### Candidates among crystals of three elements for a required minimum direct gap

Among 13 crystals of three elements, a crystal with a minimum direct gap of 3.60 eV (tolerance 0.20 eV) is sought. Candidates are calculated one after the other with PBEsol using Quantum ESPRESSO 7.5.

Values of the formation energy are available for all candidates from earlier calculations. They are set out in the following table.

```
candidate                  formation energy (eV/atom)
ScBO3 (R-3c)                                    -3.11
Na3ZnCl5 (I4/mcm)                               -1.55
Al3As2P (P6_3mc)                                -0.47
CaLiF3 (cubic perovskite)                       -3.40
LaNbO4 (C2/c)                                   -3.23
Ta3VS10 (P-4)                                   -0.62
BaAsH (R3m)                                     -0.75
TiIrAs (half-Heusler)                           -0.82
In4PbI6 (Pbam)                                  -0.65
CsCaH3 (cubic perovskite)                       -0.45
Cs2HfS3 (P2_1/m)                                -1.50
Ti2GeO6 (C222)                                  -2.57
BaHfTe3 (Pnma)                                  -1.16
```

Earlier results for crystals of three elements show that a higher formation energy mostly goes with a smaller minimum direct gap. This is used to guide the choice of candidates.

Starting with Al3As2P, the result is 1.76 eV. The value falls short of the target. Next, Na3ZnCl5 is chosen for its lower formation energy (-1.55 eV/atom), and 3.71 eV is obtained. This crystal is accordingly taken as the one that was looked for, and no further crystals are examined.